# Search over biaxial strain in the (0001) plane for a chosen band gap of CdHgC2O6 (R-3)

The task is to find the biaxial strain in the (0001) plane at which the band gap of CdHgC2O6 (R-3) reaches 1.369 eV, within 0.010 eV. Each run is a PBE calculation in VASP 6.6.1. Calculations can be performed at 0, +1.5, +3 and +4.5 % only.

Starting at 0 %, the run returns 1.450 eV. With the first run at an end of the range and its value too high, only one direction is left to explore. The workflow continues with +1.5 %: 1.371 eV. The result matches the target 1.369 eV within the tolerance, so no further runs are needed.